Calculations with r2SCAN+rVV10 in VASP are used to find the biaxial strain in the (100) plane at which Sn3Se4S2 (C2/m) has a band gap of 0.885 eV, to within 0.006 eV. All structures used here had first been relaxed with PBE+D3(BJ). The choice is limited to 0, +0.5, +1 and +1.5 %, because runs were possible only at these settings.

Starting at +1.5 % gives a value of 0.760 eV. With the first run at the limit of the range and its value too low, only the settings on the far side were left to try. +0.5 % came next and gave 0.840 eV. A straight line through the last two runs reaches the target at about -0.06 %. The nearest available setting is 0 %, which gives 0.884 eV. The result lies close enough to 0.885 eV to count as a match, and the search stopped here.

The complete set of runs, in the order in which they were made, is shown in the table below.

| strain (%) | band gap (eV) |
|---|---|
| 1.5 | 0.760 |
| 0.5 | 0.840 |
| 0 | 0.884 |